### Finding the biaxial strain in the (110) plane at which MgTe (zinc blende) reaches a target volume per atom

To find the biaxial strain in the (110) plane that brings the volume per atom of MgTe (zinc blende) to 33.361 Å³ (tolerance 0.030 Å³), we ran a series of WC calculations in Quantum ESPRESSO. Within this study, runs can be made at -0.5, 0, +0.5 and +1 % and at no other setting.

Our initial setting of +1 % gives 33.856 Å³. At this stage the result was too high. It is known that stretching a crystal usually gives it more volume, so +0.5 % was chosen next, giving 33.681 Å³. The linear estimate from the last two runs is about −0.41 %. Choosing the nearest setting, −0.5 %, gives 33.343 Å³. Since this result is within the tolerance, no further runs were needed. In total, the search took three runs.

All calculations from this search appear in the following table, in the order in which they were run.

\begin{tabular}{lr}
\hline
strain (\%) & volume per atom (Å³) \\
\hline
1 & 33.856 \\
0.5 & 33.681 \\
-0.5 & 33.343 \\
\hline
\end{tabular}